The aim is to find, among 13 crystals that contain mercury, a crystal whose effective electron mass is within 0.01 mₑ of 0.07 mₑ. Each candidate is calculated in turn with r2SCAN in GPAW 26.7.0. Prior to these calculations, the structures were relaxed with PBEsol.

Earlier calculations give the following values of band gap for the candidates.

```
candidate,structure,band gap (eV)
Zn2CdHgSe4,P3m1,0.68
Li2HgSiTeSe3,Cm,1.35
Ga2HgTe4,I-4,1.13
Cs2HgS2,Pbam,2.66
NaLiHgTe2,P-4m2,0.81
Na2HgSiTeSe3,Cm,0.96
Cs4HgP2,R-3m,1.12
Cd3HgTe2Se2,Pm,0.39
In2HgTe4,I-4,0.97
HgF2,fluorite,1.68
K4HgP2,R-3m,1.35
Cs2HgTe2,Pbam,2.17
Zn2HgTeS2,P3m1,0.30
```

Since earlier results for crystals that contain mercury show that a larger band gap mostly goes with a larger effective electron mass, the choice follows this trend. For the first candidate, Na2HgSiTeSe3, the effective electron mass is 0.18 mₑ. Too high. The next candidate has a smaller band gap: Zn2CdHgSe4, at 0.68 eV, gives 0.08 mₑ. This crystal matches the target of 0.07 mₑ within tolerance and is the one sought, found after two runs.